Using SevenNet-0+D3(BJ) in SevenNet, we calculate the shear modulus of 13 crystals that contain lanthanum one by one until one comes within 2.00 GPa of 67.97 GPa.

From previous calculations, we already know the volume per atom of every candidate. They are listed below.

```
candidate,structure,volume per atom (Å³)
LaNdO3,P3m1,15.8
La2YCu3O6,C2/m,17.1
La3YZr4O14,R-3m,14.2
KLaSn2O6,Amm2,13.6
Li6LaYAs4,P2/m,17.6
LaYZr2O7,Imma,13.9
LaYAlGaO6,R3,11.1
La2ZrPbO6,P2_1/c,16.4
La2AlGaO6,R-3,11.4
LaScSb2O6,R3m,17.9
LaGd3Pt4Bi4,P-43m,25.5
La2YTaO7,Cmmm,14.7
LaYAl2O6,P-3m1,12.7
```

To choose among the candidates, we lean on earlier results for crystals that contain lanthanum. In those, a larger volume per atom mostly came with a lower shear modulus.

First up is LaScSb2O6, with a shear modulus of 13.05 GPa. Too low, so the next candidate should have a smaller volume per atom. We take LaYAlGaO6 (11.1 Å³) and get 66.70 GPa. This crystal meets the target of 67.97 GPa within the tolerance, and the search ends.